## Finding the pressure that gives SiGe3 (P-4m2) a wanted minimum direct gap

We want to find the pressure at which SiGe3 (P-4m2) attains a minimum direct gap of 0.54 eV, to within 0.01 eV. This is done with a series of calculations using PBEsol in GPAW 26.7.0. For this question we are restricted to runs at 0, 2, 4, 6 and 8 GPa.

The search opens with a run at 6 GPa, and the result is 0.50 eV. The result is too low, but a single run leaves the direction open. A second calculation at 4 GPa gives 0.52 eV. If the last two results are joined by a straight line, the target falls at about 2.0 GPa. The closest setting on offer is 2 GPa, which gives 0.54 eV. This meets the target of 0.54 eV within the tolerance, and so the search is finished.